Among 10 crystals that contain tin, which has a minimum direct gap of 0.6 eV, within 0.1 eV? To find out, we calculated the minimum direct gap of one candidate at a time with LDA in CP2K 2026.2. The table below gives the volume per atom for each candidate, as obtained in earlier calculations.

| candidate | volume per atom (Å³) |
|---|---|
| Si2Ge3Sn (I-4m2) | 22.6 |
| Sn4SeS7 (Cm) | 21.9 |
| ScInSiSnO7 (P1) | 12.6 |
| Si2GeSn (Pmm2) | 23.1 |
| SnPbSeC (R3m) | 24.9 |
| MgZn2SnO4 (Cm) | 12.0 |
| Si7Sn (I-42m) | 20.9 |
| SiSnC2 (P-4m2) | 12.4 |
| MgGaInSnN4 (Pm) | 13.4 |
| ZnSnO2 (P4/nmm) | 14.2 |

In earlier results for crystals that contain tin, the volume per atom and the minimum direct gap mostly move in opposite directions, so that a larger volume per atom goes with a smaller minimum direct gap. We use this to pick candidates.

The search begins with SiSnC2. Its minimum direct gap is 2.0 eV. The value lies above the target. A crystal with a larger volume per atom is therefore next: Si7Sn, whose volume per atom is 20.9 Å³. It gives 0.6 eV. This crystal is the one we were looking for, and the search ends here.